The aim is to find, among 12 films that contain aluminium, a crystal whose surface energy is 1.9 J/m², to within 0.1 J/m². Candidates are calculated one after the other using rigid-ion Morse in LAMMPS 22 Jul 2025.

The mean nearest-neighbour distance of each candidate comes from earlier calculations and is collected in the following table.

```
candidate,crystal structure,film,mean nearest-neighbour distance (Å)
CaAl2O4(010),P2_1/m,7.5 Å,1.914
ScAl3O6(10-10),P-3m1,8.2 Å,1.836
Al2O3(001),C2/m,5.4 Å,1.700
Al4GeO8(001),C2/m,15.1 Å,1.749
ScAlO3(001),C2/m,12.8 Å,1.888
Sr3Al2O6(101),I4/mmm,3.7 Å,1.984
ScZnAlO4(11-20),R3m,6.4 Å,1.881
AlCuO2(11-20),P6_3/mmc,5.8 Å,1.788
Al2Si2O7(001),C2/c,4.4 Å,1.593
ScAlMgO4(11-20),R3m,8.1 Å,1.895
Li5AlO4(010),Pmmn,6.4 Å,1.827
ScAlCu2O4(11-20),P-3m1,4.5 Å,1.855
```

In earlier results for films that contain aluminium, the ones with a larger mean nearest-neighbour distance mostly had a lower surface energy. This serves as a guide for the search. The first candidate is ScZnAlO4(11-20), and its surface energy comes out as 1.7 J/m². The value falls short, so the search turns to Li5AlO4(010), whose mean nearest-neighbour distance is smaller at 1.827 Å. Its result is 1.0 J/m². This does not follow the rule of thumb: Li5AlO4(010) moves away from the target. Other factors besides the mean nearest-neighbour distance play a part, so more candidates are tried. Since the result is below the target, a crystal with a smaller mean nearest-neighbour distance comes next. Al2Si2O7(001), at 1.593 Å, gives 2.3 J/m². A linear estimate based on the last two results gives a mean nearest-neighbour distance of about 1.665 Å. Since Al2O3(001) is nearest among those left, at 1.700 Å, it is calculated next and gives 1.9 J/m². That is close enough to 1.9 J/m², which makes this the crystal the search was after.